In this protocol the biaxial strain in the (0001) plane is varied until the density of La2MgIn9 (P-3m1), calculated with PBE in the unnamed code, matches 6.85 g/cm³ within 0.03 g/cm³. Only the settings -3, -1.5, 0, +1.5 and +3 % are admissible in the runs, which means that the search proceeds over these values alone.

A first calculation at +3 % gives a value of 6.56 g/cm³.
As the current result is too low and stretching a crystal usually lowers its density, the search continues on the side this indicates, with 0 %. That run gives 6.84 g/cm³.
The target of 6.85 g/cm³ is thus met within the tolerance, which concludes the search.